# Picking a candidate from films with (100) faces by work function

Among 15 films with (100) faces, we want one whose work function is 4.6 eV, within 0.1 eV. The work function is calculated for each candidate in turn, with PBEsol in VASP 6.6.1.

We already have the mean nearest-neighbour distance of every candidate from earlier calculations. The table sums it up.

\begin{tabular}{lrrr}
\hline
candidate & crystal structure & film & mean nearest-neighbour distance (Å) \\
\hline
NiIrSi2(100) & Pmn2\_1 & 3.4 Å & 2.23 \\
BaIn2SiGe(100) & I4mm & 4.6 Å & 2.82 \\
Al6Co2RhRu3(100) & P2/m & 12.4 Å & 2.50 \\
Ti3Nb(100) & I4/mmm & 5.9 Å & 2.68 \\
Mn2Fe3(100) & C2/m & 17.2 Å & 2.38 \\
PdPtSi2(100) & Pmn2\_1 & 3.6 Å & 2.41 \\
W2Mo3(100) & C2/m & 7.0 Å & 2.61 \\
LaSbTe(100) & P4/nmm & 6.5 Å & 3.11 \\
InAgBi(100) & Imm2 & 6.4 Å & 2.88 \\
Cu3Sn(100) & Pmmn & 6.4 Å & 2.60 \\
VCoSi(100) & Pnma & 8.9 Å & 2.31 \\
VMnAs(100) & P4/nmm & 8.9 Å & 2.42 \\
FeCo2Ni3(100) & C2/m & 6.0 Å & 2.42 \\
RuAs2(100) & Pnnm & 13.6 Å & 2.40 \\
NbVS4(100) & Cmmm & 16.4 Å & 2.32 \\
\hline
\end{tabular}

Among films with (100) faces, those with a larger mean nearest-neighbour distance mostly have a smaller work function, judging by earlier results. That shapes which candidate we try.

1. We start with VCoSi(100). Its work function is 4.9 eV.
2. Too high. Next is Al6Co2RhRu3(100), whose mean nearest-neighbour distance is larger at 2.50 Å, and it gives 4.9 eV.
3. The result is above target, so a larger mean nearest-neighbour distance is called for. Ti3Nb(100) has 2.68 Å and comes out at 4.1 eV.
4. A straight line through the last two results puts the target at a mean nearest-neighbour distance of about 2.57 Å. Of the crystals left, Cu3Sn(100) comes nearest, at 2.60 Å, and it gives 4.7 eV.

This is the crystal we were looking for, so the search stops after four runs.